Suppose we want a crystal with a formation energy of -2.54 eV/atom, give or take 0.10 eV/atom, among 12 crystals that contain strontium. We calculate the formation energy of the candidates one by one with LDA, using VASP 6.6.1. We begin with what earlier calculations tell us: the mean nearest-neighbour distance of every candidate, shown in the table below.

```json
[
  {"candidate": "SrHfGa10Fe2", "structure": "Pmmm", "mean nearest-neighbour distance (Å)": 2.53},
  {"candidate": "Sr2HfNbO6", "structure": "P4/mmm", "mean nearest-neighbour distance (Å)": 2.17},
  {"candidate": "Sr2TiNbO6", "structure": "P4/mmm", "mean nearest-neighbour distance (Å)": 2.10},
  {"candidate": "SrNbSO2", "structure": "P4/mmm", "mean nearest-neighbour distance (Å)": 2.26},
  {"candidate": "Sr2ZrNbO6", "structure": "P4/mmm", "mean nearest-neighbour distance (Å)": 2.19},
  {"candidate": "SrZn2Ag2", "structure": "I4/mmm", "mean nearest-neighbour distance (Å)": 2.69},
  {"candidate": "SrGeS3", "structure": "cubic perovskite", "mean nearest-neighbour distance (Å)": 2.56},
  {"candidate": "SrHfN2", "structure": "R-3m", "mean nearest-neighbour distance (Å)": 2.32},
  {"candidate": "Sr2ZrPbO6", "structure": "Fm-3m", "mean nearest-neighbour distance (Å)": 2.23},
  {"candidate": "SrSc2TiO6", "structure": "R3", "mean nearest-neighbour distance (Å)": 2.02},
  {"candidate": "BaSrZrHfO6", "structure": "F-43m", "mean nearest-neighbour distance (Å)": 2.22},
  {"candidate": "SrTi2SnO6", "structure": "Fm-3m", "mean nearest-neighbour distance (Å)": 2.09}
]
```

Among crystals that contain strontium, earlier results show that the formation energy is mostly higher when the mean nearest-neighbour distance is larger. This guided which candidate we tried.

1. Our first choice is SrZn2Ag2, with a calculated formation energy of -0.20 eV/atom.
2. This is too high, so we next take a crystal with a smaller mean nearest-neighbour distance: SrHfN2, whose mean nearest-neighbour distance is 2.32 Å. It gives -1.77 eV/atom.
3. If the result changes linearly with the mean nearest-neighbour distance through the last two points, the target lies at about 2.14 Å. We therefore take Sr2HfNbO6, whose mean nearest-neighbour distance of 2.17 Å is the closest left, and get -3.50 eV/atom.
4. A straight line through the last two results puts the target at a mean nearest-neighbour distance of about 2.25 Å. Of the candidates left, SrNbSO2 comes nearest, with 2.26 Å, and it gives -2.60 eV/atom.

This crystal is therefore the one we set out to find, with -2.54 eV/atom as the target, and no further candidates needed checking.